The task is to bring the mean nearest-neighbour distance of PtSn2Se4S2 (single layer) to 2.603 Å, within 0.002 Å, by changing the biaxial strain in its plane. Each run is a PBE calculation in CP2K. The choice is limited to 0, +0.8, +1.6 and +3.2 %. A run at a setting in between is not possible.

Our first calculation is at +0.8 %. It yields 2.579 Å.

The last run gives a value that is too low. The next setting follows from the fact that stretching a crystal usually moves its atoms apart. It is +3.2 %, and it gives 2.603 Å. The value matches 2.603 Å within the tolerance, and no further run is needed.